We searched 11 crystals of space group C2/m for a Debye temperature of 1009.2 K within 20.0 K, calculating one candidate at a time with PET-OMAD-S in UPET.

The table lists the volume per atom of each candidate, taken from earlier calculations.

| candidate | volume per atom (Å³) |
|---|---|
| CdPb5S6 | 24.72 |
| La4AlAgSn2 | 27.11 |
| Mg3ZnW4N8 | 9.68 |
| Sc4InN5 | 11.42 |
| HfTi2V3N6 | 9.23 |
| Ti5Se2S2 | 16.67 |
| Sc5InN6 | 11.37 |
| Li6H5F | 7.91 |
| Cu6Ag | 12.12 |
| Si5Ge | 20.41 |
| Sc3AlGa2N6 | 10.09 |

Among crystals of space group C2/m, a larger volume per atom has mostly gone with a lower Debye temperature in earlier results. The choice follows this.

For HfTi2V3N6, the first candidate, the result is 689.4 K.

Since the value is too low, we pick Li6H5F with its smaller volume per atom (7.91 Å³) and obtain 1016.0 K.

That matches 1009.2 K within tolerance, and this crystal is the one looked for, found after two runs.